The question addressed by these LDA calculations in CP2K is at which biaxial strain in the (001) plane the mean nearest-neighbour distance of CdCu2GeSe4 (I-42m) equals 2.383 Å, within a tolerance of 0.001 Å. Runs can be performed at -3.6, -2.4, -1.2 and 0 %, and at no settings in between.

A first calculation at -1.2 % returns 2.396 Å. At this point the result is too high. It is known that stretching a crystal usually moves its atoms apart. This points the search toward -3.6 %, where the value is 2.383 Å. This is within the tolerance of the target, so the search ends here.